The task: find the biaxial strain in the (110) plane at which ZnCo3Ni3Pd (P4mm) has a density of 9.175 g/cm³, to within 0.005 g/cm³. Each run is a CHGNet 0.3.0 calculation in the chgnet package. Only the settings -1.5, -1, -0.5 and 0 % are available for runs.

The first run, at -1 %, gives 9.231 g/cm³. The current value is too high. Since stretching a crystal usually lowers its density, we choose 0 %, and the result is 9.175 g/cm³. That is close enough to 9.175 g/cm³, so we stop.